# A search among crystals that contain scandium for a crystal with a given effective electron mass

This protocol describes a search through 11 crystals that contain scandium for an effective electron mass of 0.19 mₑ, within 0.02 mₑ. The candidates are calculated one by one with VASP 6.6.1 at the r2SCAN+rVV10 level. The calculations used structures that had first been relaxed with PBE.

Previous calculations provide the minimum direct gap of all candidates, and we summarise them in the table that follows.

| candidate | structure | minimum direct gap (eV) |
|---|---|---|
| ScPb2BiO6 | Fm-3m | 2.25 |
| ScTaO4 | P2_1/c | 4.14 |
| ScAlGa2N4 | Pm | 3.05 |
| SrScCuS3 | Cmcm | 1.34 |
| Sc2In3N5 | R-3m | 1.84 |
| Y6ScInN8 | C2/m | 1.11 |
| LuScAl2O6 | P4/mmm | 2.46 |
| LaScSb2O6 | R3m | 3.80 |
| Y3Sc2N5 | R-3m | 1.06 |
| LaY2ScO6 | R3 | 4.91 |
| ScInSe3 | Cm | 0.91 |

The choice is guided by earlier results for crystals that contain scandium. In those, crystals with a larger minimum direct gap mostly show a larger effective electron mass.

We start with LuScAl2O6 and obtain an effective electron mass of 0.74 mₑ. We are above the target and go to a smaller minimum direct gap: the calculation for ScInSe3, with a minimum direct gap of 0.91 eV, yields 0.18 mₑ. That meets the target of 0.19 mₑ, so the search stops with this crystal.